### Adjusting the strain along [111] under uniaxial stress to reach a set density in W (bcc)

To establish the strain along [111] under uniaxial stress that gives W (bcc) a density of 19.186 g/cm³ (tolerance 0.010 g/cm³), a series of r2SCAN calculations was performed with GPAW 26.7.0. Runs are available at -2.25, -1.5, -0.75 and 0 % and at no other settings.

We began at −1.5 %, which yielded 19.252 g/cm³. It is known that stretching a crystal usually lowers its density. With the current value too high, the search moved to 0 %, where the result was 19.116 g/cm³. The last two results, joined by a straight line, point to about −0.77 %. A calculation at the nearest available setting, −0.75 %, gave 19.186 g/cm³. The search therefore converged at −0.75 %, with 19.186 g/cm³, after three runs.

The runs set out above are listed again below, in the order in which they were completed.

```
strain (%)	density (g/cm³)
-1.5	19.252
0	19.116
-0.75	19.186
```